Using PBE in VASP 6.6.1, the band gap is calculated for one candidate after another, in order to find which of 10 films that contain gallium reaches 1.414 eV within 0.090 eV. For each candidate, the mean nearest-neighbour distance has already been calculated. The values are as follows.

\begin{tabular}{lrrr}
\hline
candidate & crystal structure & film & mean nearest-neighbour distance (Å) \\
\hline
Ga2O3(0001) & R-3c & 4.5 Å & 1.85 \\
Ga3SbP2(010) & Imm2 & 18.2 Å & 2.43 \\
Li2GaPd4Sn(110) & – & 9 Å, Ga at the surface & 2.62 \\
ZrGa3(100) & I4/mmm & 3.9 Å & 2.69 \\
Al3GaSb4(11-20) & R3m & 4.4 Å & 2.64 \\
Ga2InSb3(010) & Imm2 & 20.2 Å & 2.71 \\
MgAlGaO4(11-20) & R3m & 6.3 Å & 1.87 \\
AlGa2AsP2(11-20) & P3m1 & 4.0 Å & 2.33 \\
AlGa2P3(11-20) & P3m1 & 7.8 Å & 2.35 \\
GaInPt(110) & half-Heusler & 8.8 Å & 2.62 \\
\hline
\end{tabular}

Among films that contain gallium, the band gap has in earlier results mostly fallen as the mean nearest-neighbour distance rises, and the search is guided accordingly. The search begins with AlGa2AsP2(11-20). Its band gap is calculated to be 1.920 eV. To lower the result, the search moves to a larger mean nearest-neighbour distance: Ga3SbP2(010), with 2.43 Å, gives 0.503 eV. The last two results, joined by a straight line, point to a mean nearest-neighbour distance of about 2.37 Å. The nearest candidate left is AlGa2P3(11-20) (2.35 Å), which gives 1.337 eV. This crystal is therefore the one sought, and the search ends.